Using LDA in VASP 6.6.1, we searched for the pressure at which the lattice parameter c of La2AlRuO6 (P4/mmm) equalled 7.616 Å within 0.003 Å. The available settings were 0, 1.5, 3 and 6 GPa, and no calculations were made between or beyond them.

We began at 0 GPa and obtained 7.634 Å. The result so far was too high. Since pressure usually shortens the lattice parameters, the next run used 3 GPa, which gave 7.600 Å.

The linear estimate from the last two runs was about 1.6 GPa. The closest setting available was 1.5 GPa, and it gave 7.616 Å. This was within the tolerance of the target, and the search ended after three runs.